# Search among crystals of space group I4/mcm for a target band gap

Calculations with G0W0@PBE in VASP were made, one candidate at a time, to find which of 11 crystals of space group I4/mcm had a band gap of 2.8 eV within 0.4 eV. These calculations used structures relaxed previously with PBEsol.

The mean atomic mass of each candidate was already known and is listed below.

| candidate | mean atomic mass (u) |
|---|---|
| SrTe2 | 114 |
| KInTe2 | 102 |
| KHF2 | 20 |
| RbInTe2 | 114 |
| NaHF2 | 15 |
| SrTiO3 | 37 |
| LaAlO3 | 43 |
| NaInTe2 | 98 |
| YAlO3 | 33 |
| NaGaSe2 | 63 |
| KAlTe2 | 80 |

Previous results for crystals of space group I4/mcm indicated that the band gap mostly fell as the mean atomic mass rose, those with a higher mean atomic mass having a smaller band gap. The search followed this.

The calculation for NaInTe2, taken first, gave 1.2 eV.

The result was too low. Next came KAlTe2, with a lower mean atomic mass of 80 u, which gave 2.7 eV.

The crystal sought had been found, after two runs.